At what biaxial strain in the (11-20) plane does AlInSbP (P3m1) get a volume per atom of 27.6 Å³, within 0.1 Å³? Calculations with PET-OMAD-S in UPET 0.3.1 answer that. As for the grid, it covers 0, +0.75, +1.5 and +2.25 % and nothing in between, since no other settings could be run.

A first run at 0 % yields 27.1 Å³.

The value so far is too low. Since stretching a crystal usually gives it more volume, the next setting to try is +1.5 %, which gave 27.6 Å³.

That is within tolerance of the target, so the search stops here.